At which biaxial strain in the (110) plane does the minimum direct gap of GaN (rock salt) hit 4.29 eV, within 0.02 eV? We find out by running HSE06 calculations in the unnamed plane-wave code. Keep in mind that the calculations can only be done at -1.5, -0.75, 0, +0.75 and +1.5 %.

At 0 %, the first result is 4.22 eV.

That is too low, and one run does not show which way to move, so the second run goes at +1.5 %. It gives 3.78 eV.

Wrong direction. We turn around and run -0.75 %, which gives 4.30 eV.

That is inside the tolerance, so the search stops here after three runs.

Exactly 4.29 eV would fall at about -0.656 %, going by interpolation between the runs.

Here is the full list of runs described above, in order:

| strain (%) | minimum direct gap (eV) |
|---|---|
| 0 | 4.22 |
| 1.5 | 3.78 |
| -0.75 | 4.30 |